The question addressed here is what thickness of a film with (001) faces gives CaSe (rock salt) a mean nearest-neighbour distance of 2.901 Å, within 0.001 Å. It is answered by a sequence of PBEsol calculations in Quantum ESPRESSO. Calculations are available only at the following settings: 5.9, 8.8, 11.8 and 14.7 Å.

The initial setting is 5.9 Å, and the corresponding result is 2.888 Å. At the extreme setting used first, the value was too low. This leaves only the settings on one side to be tried. The run at 11.8 Å gives 2.901 Å. The search concludes after two runs: at 11.8 Å the 2.901 Å target is met, with 2.901 Å.